Finding the strain along [010] under uniaxial stress that gives Al3Ga3As2P4 (Pmm2) the mean nearest-neighbour distance I want

Which strain along [010] under uniaxial stress brings the mean nearest-neighbour distance of Al3Ga3As2P4 (Pmm2) to 2.4008 Å, within 0.0005 Å, can be answered with PBE calculations in VASP, and that is what was done here. The choice is restricted to -1, 0, +1 and +2 %, since those are the only settings at which runs can be made.

The search begins at 0 %, which gives 2.4051 Å.

At this point the result is too high. We know that stretching a crystal usually moves its atoms apart, so the search moves to -1 %, and that run gives 2.4007 Å.

That is within the tolerance of the target, so the search stops here.